The target is a formation energy of -0.101 eV/atom for Ga3In5Sb5P3 (Pm), within 0.002 eV/atom, and the setting to be found is the share of Ga replaced by Al. All runs use PBEsol in VASP 6.6.1. The available settings are limited to 0, 33.3, 66.7 and 100 %, and no runs are possible between or beyond them.

The search begins at 0 %. The result is -0.089 eV/atom.

The starting setting sat at the edge of what is available, and the value it produced is too high. That leaves only settings on one side. Running 66.7 % next gives -0.108 eV/atom.

From the last two runs, a linear estimate places the target near 42 %. The run at 33.3 %, the nearest available setting, gives -0.101 eV/atom.

The value falls within the tolerance of the target, which completes the search in three runs.